The goal is a volume per atom of 11.11 Å³, within 0.80 Å³, among 13 crystals of three elements. The candidates are calculated one by one with PET-OMAD-S in UPET.

The mean atomic mass is already known for every candidate and is listed below.

```
candidate         structure  mean atomic mass (u)
In6As5P                P3m1                    91
Sb4Te3Se3                C2                   111
Si7GeSn4                 Pm                    62
NbPbC2                P-3m1                    81
Mg2ZnTe3              I-4m2                    83
K4Sb3Br3                 Cm                    76
MgReAs2                 R3m                    90
Ga3InO6                  Cm                    42
SnPbO3     cubic perovskite                    75
Sc2CuRu              P4/mmm                    64
ZrSi5N8                 I-4                    25
RuPSe                P2_1/c                    70
HgPtPb                 Imma                   201
```

Among crystals of three elements, a higher mean atomic mass has mostly gone together with a larger volume per atom in earlier results. We use this to choose the next candidate.

Starting with Sc2CuRu, the volume per atom is 16.13 Å³. The target lies below this value. The next crystal should have a lower mean atomic mass, and Ga3InO6, at 42 u, is chosen. Its result is 11.66 Å³. This crystal meets the tolerance, and the search closes after two runs.